Tuning the strain normal to the plane of HfNiSiGe (Pmn2_1) through the biaxial strain in the (010) plane

This search looks for the biaxial strain in the (010) plane at which the strain normal to the plane of HfNiSiGe (Pmn2_1) equals 2.31 %, with a tolerance of 0.20 %. The calculations are done with PBEsol in VASP 6.6.1. No setting other than -2.4, -1.2, +1.2 and +2.4 % is available for a run.

The first run, at +1.2 %, gives −1.20 %.
The value so far is too low. Since a crystal that is stretched in a plane usually gets thinner across it, the next setting is −1.2 %. It gives 1.19 %.
A straight line through the last two runs reaches the target at about −2.3 %. The nearest available setting is −2.4 %, which gives 2.29 %.
This is within the tolerance, and the search ends.